We want the share of O replaced by S at which Na4SiGeO6 (Cm) has a volume per atom of 25.1 Å³, within 0.6 Å³. To find it, runs are made with SevenNet-l3i5 in SevenNet. Runs are possible at 0, 16.7, 66.7, 83.3 and 100 % and at no other settings.

At 66.7 %, the starting point, the result is 21.3 Å³. Too low, then. Since one run alone does not indicate the direction, we make a second at 16.7 % and obtain 15.8 Å³. The last step went the wrong way, so the next run is at 83.3 %, on the other side. It gives 23.4 Å³. The last two points, joined by a straight line, reach the target at about 98 %. The closest available setting, 100 %, gives 25.2 Å³. The value lies inside the tolerance, so the search finishes with four runs.